# A target band gap among crystals that contain arsenic

This search asks which of 12 crystals that contain arsenic reaches a band gap of 0.72 eV, within 0.10 eV. We use mBJ in VASP 6.6.1 and calculate one candidate at a time. Before these calculations, the structures had been relaxed with another method, r2SCAN.

We do not need to calculate the mean atomic mass, because it is already known for all candidates, and the table lists it.

```json
[
  {"candidate": "Sr2Ca2As2O", "structure": "Cmm2", "mean atomic mass (u)": 60.2},
  {"candidate": "Al4As3P", "structure": "R3m", "mean atomic mass (u)": 45.5},
  {"candidate": "In3Sb2As", "structure": "Imm2", "mean atomic mass (u)": 110.5},
  {"candidate": "Al5As4P", "structure": "R3m", "mean atomic mass (u)": 46.6},
  {"candidate": "Ga2AsN", "structure": "Cm", "mean atomic mass (u)": 57.1},
  {"candidate": "MgSiAs2O8", "structure": "Amm2", "mean atomic mass (u)": 27.5},
  {"candidate": "Ba6AsPN2", "structure": "Fm-3m", "mean atomic mass (u)": 95.8},
  {"candidate": "CdSiAs2", "structure": "I-42d", "mean atomic mass (u)": 72.6},
  {"candidate": "GaAlAs2", "structure": "P1", "mean atomic mass (u)": 61.6},
  {"candidate": "MgZnSn2As4", "structure": "Aem2", "mean atomic mass (u)": 78.3},
  {"candidate": "ScPdAs", "structure": "half-Heusler", "mean atomic mass (u)": 75.4},
  {"candidate": "Rb2KAsF6", "structure": "Fm-3m", "mean atomic mass (u)": 39.9}
]
```

Earlier results for crystals that contain arsenic show that those with a higher mean atomic mass mostly have a smaller band gap. We used this to guide our choice of candidates. The calculation for Rb2KAsF6, the first candidate, gives 5.82 eV. Since we are above the target, we look for a higher mean atomic mass. For In3Sb2As it is 110.5 u, and the result is 0.22 eV. Drawing a straight line through the last two results, we expect the target near a mean atomic mass of 104.2 u. The closest remaining candidate is Ba6AsPN2 (95.8 u), which yields 0.68 eV. This is the crystal we were looking for, so the search ends here after three runs.